### Searching among crystals that contain nitrogen for a given maximum atomic spin moment

Calculations with SCAN in VASP are used to find which of 11 crystals that contain nitrogen has a maximum atomic spin moment of 2.169 μB, within 0.040 μB. They are made for one candidate at a time. Before these calculations were made, the structures were relaxed with PBE, a different method. The table below lists the density of states near the Fermi level of each candidate, as known from earlier calculations.

| candidate | DOS within 0.2 eV of the Fermi level (states/eV per atom) |
|---|---|
| TaCrN2 (P3m1) | 0.382 |
| Zr2HfCrN4 (R3m) | 0.252 |
| TiCr3N4 (Pm-3m) | 0.158 |
| ZrHfCr2N4 (Cmmm) | 0.323 |
| RbMnCuN2 (P-4m2) | 0.325 |
| Nb2VCN2 (P-3m1) | 0.637 |
| Hf2TiVN4 (P2/m) | 0.237 |
| HfCrCN (R3m) | 0.204 |
| Hf2TiCrN4 (P2/m) | 0.370 |
| CrWN2 (P-6m2) | 0.619 |
| Co2NCl (P3m1) | 0.950 |

The choice is guided by what earlier results show for crystals that contain nitrogen: a higher density of states near the Fermi level usually comes with a smaller maximum atomic spin moment. We begin with Zr2HfCrN4 and obtain 2.333 μB. To bring the value down, we move to a higher density of states near the Fermi level and take RbMnCuN2, at 0.325 states/eV per atom. The calculation gives 3.399 μB. Against expectation, RbMnCuN2 ends up further from the target. The density of states near the Fermi level is a guide, not a law, and the search continues. To bring the value down, we move to a higher density of states near the Fermi level and take Nb2VCN2, at 0.637 states/eV per atom. The calculation gives 1.801 μB. A linear estimate from the last two results places the target near a density of states near the Fermi level of 0.565 states/eV per atom. The closest candidate left is CrWN2, with 0.619 states/eV per atom. It yields 1.831 μB. Since the value is too low, the next candidate is TaCrN2, with a lower density of states near the Fermi level of 0.382 states/eV per atom. Its result is 2.141 μB. Since the result is within the tolerance, the search has found its crystal.